The question was at which share of Ge replaced by Al the density of states near the Fermi level of TiSiGe (Fdd2) came to 0.48 states/eV per atom, within 0.02 states/eV per atom. This was answered by SCAN calculations in GPAW 26.7.0. Before these runs, the structures had been relaxed using r2SCAN. Runs were possible only at 0, 25, 50, 75 and 100 %.

First run at 50 %: 0.52 states/eV per atom.

Since the value was too high and one run gave no direction, the next run was placed at 75 %. Result: 0.60 states/eV per atom.

Since the last step had gone the wrong way, a run on the other side, at 25 %, was made next. It gave 0.42 states/eV per atom.

No setting met the target of 0.48 states/eV per atom. The neighbouring settings 25 % and 50 % bracketed it, but neither result was within the tolerance. The closest was 50 %, with 0.52 states/eV per atom. A straight line between the two results reached the target at about 40 %.